**Band gap search among crystals that contain magnesium**

Candidates: 11 crystals that contain magnesium. Target band gap 5.603 eV ± 0.200 eV. One calculation per candidate, r2SCAN, the unnamed code.

Mean nearest-neighbour distance for each candidate, from earlier calculations:

| candidate | structure | mean nearest-neighbour distance (Å) |
|---|---|---|
| Mg2InCuS4 | I-42m | 2.379 |
| NaMgGaO3 | C2/c | 1.929 |
| Mg2SiO4 | P-3m1 | 1.768 |
| MgZnCdTe3 | Imm2 | 2.738 |
| MgSc2HfO6 | R3 | 2.048 |
| MgFeF4 | Cmmm | 1.986 |
| Mg3ZnS4 | Cmmm | 2.573 |
| MgCdTe2 | P3m1 | 2.812 |
| MgSn2Pb2Se5 | Imm2 | 2.909 |
| MgAl | Pmma | 2.936 |
| MgCl2 | Pnnm | 2.488 |

Earlier results for crystals that contain magnesium show that a larger mean nearest-neighbour distance mostly goes with a smaller band gap. This guides the choice of candidates here.

MgSc2HfO6 first. Result 5.133 eV. To bring the result up, MgFeF4 is calculated next, with a smaller mean nearest-neighbour distance of 1.986 Å. It gives 1.018 eV. MgFeF4 moved the result away from the target, against the rule of thumb. Mean nearest-neighbour distance does not decide alone. Search continues. To bring the result up, Mg2SiO4 is calculated next, with a smaller mean nearest-neighbour distance of 1.768 Å. It gives 5.625 eV. This crystal fits. No further candidates checked.